Target: a lattice parameter b of 4.0977 Å for ZnCdPb3Se5 (Cm), within 0.0020 Å. The setting varied is share of Pb replaced by Sn, and each run is carried out with PET-OMat-S in UPET. Calculations can be carried out only at 0, 33.3, 66.7 and 100 %, so any answer is restricted to these settings.

The first run, at 100 %, gives 4.0586 Å.

With the first run at the limit of the range giving too low a value, the remaining settings all lie on one side of it. Of these, 33.3 % is taken next. The result is 4.0907 Å.

Since the value has moved towards the target but not reached it, 0 % is tried next, with a result of 4.0974 Å.

With this value inside the tolerance, the workflow finishes.